Which of 13 crystals of four elements has a Young's modulus of 53 GPa, within 7 GPa? The Young's modulus is calculated for one candidate at a time with PET-OMat-S in UPET.

Earlier calculations provide these values of the volume per atom:

| candidate | structure | volume per atom (Å³) |
|---|---|---|
| ZnIn2Te3Se | Cm | 33.74 |
| Mg2Cd2HgS5 | P3m1 | 25.09 |
| Ti2NiIrSi2 | P2_1/m | 13.96 |
| Si3GeSn2C4 | P3m1 | 14.73 |
| NiPdIr2Ge4 | Pm | 15.60 |
| Si8Ge2SnC | Cm | 20.00 |
| Zn7Hg2Te6S3 | Cm | 27.81 |
| Si3Ge2Pb3C4 | Cm | 18.09 |
| ZrTi2Cr2N5 | R3m | 9.74 |
| ScZrHf2N | Cmcm | 18.75 |
| GdYPt2Bi2 | R3m | 25.80 |
| Al3Ga3As4P2 | Cm | 22.68 |
| MgCdSeS | Cm | 26.46 |

The choice is guided by earlier results for crystals of four elements. In these, a larger volume per atom mostly comes with a lower Young's modulus.

First candidate: Si3Ge2Pb3C4, with a Young's modulus of 75 GPa.

Above the target. The search turns to Si8Ge2SnC, whose volume per atom is 20.00 Å³, a larger value. Its result is 128 GPa.

The result for Si8Ge2SnC moved away from the target, against the rule of thumb. The volume per atom is not all that counts. As the value is above the target, GdYPt2Bi2 is chosen next for its larger volume per atom of 25.80 Å³, and it gives 106 GPa.

Too high. Zn7Hg2Te6S3 is chosen next for its larger volume per atom of 27.81 Å³. The result is 53 GPa.

The crystal meets the target. No further candidates are needed.